Adjustment of the density of AlNiF5 (Immm) by variation of biaxial strain in the (001) plane

The target is a density of 3.847 g/cm³ ± 0.010 g/cm³ for AlNiF5 (Immm). The biaxial strain in the (001) plane is varied, and each setting is evaluated with PBEsol+U in SIESTA. Of all conceivable settings, runs are possible only at -1.6, -0.8, 0, +0.8 and +1.6 %.

The first setting tested was 0 %, giving 3.736 g/cm³.

Because stretching a crystal usually lowers its density, a result that is too low indicates on which side the next setting lies. -1.6 % was therefore run, giving 3.850 g/cm³.

With this result inside the tolerance, the search was concluded after two runs.

An exact value of 3.847 g/cm³ would be expected at approximately -1.558 %, by interpolation between the runs.